This section follows a search for the thickness of a film with (110) faces at which the minimum direct gap of InP (zinc blende) equals 1.83 eV within 0.05 eV, using HSE06@PBE in GPAW. The crystal structures used here had been relaxed beforehand with PBE. The calculations can only be run at the following settings: 4.2, 8.4, 12.6 and 16.9 Å.

The search begins at 12.6 Å, where the value is 1.62 eV.
We are below the target, and with only one run the way forward is not clear. At 16.9 Å the value is 1.50 eV.
That step went in the wrong direction. A run on the other side, at 8.4 Å, yields 1.84 eV.
The result therefore meets the target of 1.83 eV within the tolerance, and we end the search.

The following table summarises the runs made, keeping the order in which they were done.

```
thickness (Å)  minimum direct gap (eV)
12.6                              1.62
16.9                              1.50
8.4                               1.84
```